Finding the biaxial strain in the (110) plane at which Si (diamond) reaches a target mean nearest-neighbour distance

To find the biaxial strain in the (110) plane that gives Si (diamond) a mean nearest-neighbour distance of 2.3601 Å (within 0.0010 Å), I ran a series of PBEsol calculations in Quantum ESPRESSO 7.5. Only the following settings can be run: 0, +1.2, +2.4 and +3.6 %.

The first run, at 0 %, gives 2.3522 Å. The value so far is too low. Since stretching a crystal usually moves its atoms apart, the next setting to try is +1.2 %, which gives 2.3596 Å. That counts as a match for the target, and the search is finished after two runs.